### Finding the biaxial strain in the (110) plane that gives MgO (rock salt) the wanted minimum direct gap

Task: find the biaxial strain in the (110) plane at which the minimum direct gap of MgO (rock salt) reaches 4.147 eV, within 0.040 eV. We answer this with BEEF-vdW calculations in VASP. You can run the calculation at 0, +1.2, +2.4 and +3.6 %, but at no other setting.

Run 1 is at 0 %. We get 4.644 eV. Our first run took an end setting. The value came out too high. So we can only move in one direction. We try +1.2 % and get 4.403 eV.

From the last two runs, a straight line points to about +2.5 %. We use +2.4 %, the nearest available setting. The result is 4.160 eV. This lies within the tolerance. The search took three runs.